**Finding the volume per atom at which Ga (Pm-3m) reaches a wanted pressure**

Here I determine the volume per atom at which Ga (Pm-3m) reaches a pressure of 1.3 GPa, within 0.1 GPa, by calculation with revPBE in the unnamed code. The settings available to me are 18.306, 19.969, 20.046 and 21.634 Å³, and nothing in between.

The first run, at 21.634 Å³, gives -1.6 GPa. 19.969 Å³ is the next setting I try, because the value is too low and a smaller volume means a higher pressure. It yields 1.7 GPa.

The straight line through the last two runs crosses the target at about 20.171 Å³. I therefore calculate at 20.046 Å³, the nearest setting, which yields 1.4 GPa. Answer: 20.046 Å³. The value there, 1.4 GPa, meets the target after three runs.